## Required biaxial strain in the (001) plane for a given volume per atom of TiC (rock salt)

I want to know at what biaxial strain in the (001) plane the volume per atom of TiC (rock salt) comes to 10.240 Å³, within 0.020 Å³, and I determine this from PET-OMat-S calculations run in UPET. Only the following settings can be run: -0.75, 0, +0.75 and +1.5 %.

At +0.75 % the result is 10.314 Å³. Status: the value is too high. From physics, stretching a crystal usually gives it more volume. I therefore ran −0.75 % next, which returned 10.086 Å³. The straight line through the last two results meets the target at about +0.26 %. At 0 %, the closest setting, the result is 10.200 Å³. Conclusion: no available setting gives 10.240 Å³ within tolerance. The results for 0 % and +0.75 %, which sit next to each other, fall on either side of it. 0 % comes closest with 10.200 Å³. Interpolating linearly between the two, I expect the target at about +0.26 %.